Sought: the biaxial strain in the (110) plane that brings the volume per atom of ScZr2C3 (I4/mmm) to 12.525 Å³, within 0.060 Å³. Each run uses LDA in VASP. Only the settings 0, +1.5, +3 and +4.5 % are available for calculation, and no values in between can be run.

First, 0 %: the run gives 12.404 Å³. It is known that stretching a crystal usually gives it more volume. Because the current value is too low, the next run used +3 % and obtained 12.987 Å³. With the target between the results at 0 % and +3 %, the run at +1.5 % follows and gives 12.693 Å³. Between the adjacent settings 0 % and +1.5 % the result crosses 12.525 Å³, but neither lands within the tolerance, so no available setting fits. The nearest result is 12.404 Å³, from 0 %. A straight line through both results meets the target at roughly +0.6 %.